### Matching a chosen mean nearest-neighbour distance within a set of crystals that contain molybdenum

Which of these 11 crystals that contain molybdenum reaches a mean nearest-neighbour distance of 2.599 Å, to within 0.030 Å? To find out, we run PBE calculations in VASP 6.6.1, one crystal after another. The following table gives the mean atomic mass of each candidate, known before the search starts.

```
candidate	mean atomic mass (u)
TiMoC (P3m1)	51.94
AlMo3 (Pm-3n)	78.71
TaNbMnMo3 (R3m)	102.77
La2ZnMoO6 (R-3)	53.51
MoAs2 (C2/m)	81.93
ZrMo2N3 (C2/m)	54.19
MoSnSe4 (Imma)	88.42
Ta2Co3Mo3 (Amm2)	103.32
WMo7 (Im-3m)	106.94
Li6MoO6 (R-3)	17.97
Au3Pt3Mo2 (P4mm)	171.01
```

For crystals that contain molybdenum, earlier calculations suggest that mean atomic mass and mean nearest-neighbour distance tend to rise together. The choice of the next candidate follows this trend.

The first candidate is MoAs2, and its mean nearest-neighbour distance comes out at 2.565 Å. Since we fell short, the next choice is MoSnSe4, with a higher mean atomic mass of 88.42 u. Its result is 2.583 Å. That matches 2.599 Å within the tolerance, so this crystal is the one, found after two runs.